BaSeO4 (F-43m): setting volume per atom by pressure

Goal: find the pressure at which the volume per atom of BaSeO4 (F-43m) reaches 18.15 Å³, within 0.10 Å³. Calculations with PET-OMat-S in UPET 0.3.1. The available settings are 0, 2.5, 5, 7.5 and 10 GPa, and no others can be run.

At 0 GPa the result is 19.23 Å³.

As pressure lowers the volume per atom, a value that is too high calls for a step toward 2.5 GPa. That run gives 18.15 Å³. At 2.5 GPa the result, 18.15 Å³, meets the target of 18.15 Å³.